**Searching over share of Si replaced by Ge for a target lattice parameter b in HfSi2 (Cmcm)**

The aim here is to find the share of Si replaced by Ge that gives HfSi2 (Cmcm) a lattice parameter b of 14.562 Å, within 0.004 Å. I ran the calculations with PET-MAD-S 1.6 in UPET. The available settings are 0, 5, 12.5 and 25 %. No runs are possible between or beyond these values.

I began with a run at 12.5 % and got 14.581 Å. The result lies above the target, but one run says nothing about the direction, so I added a run at 25 %. That gave 14.619 Å. Drawing a straight line through the last two results, I expected the target near 6.2 %. The closest setting I could use was 5 %, which gave 14.564 Å. Since this lies within the tolerance, no further runs were needed. The search took three runs in total.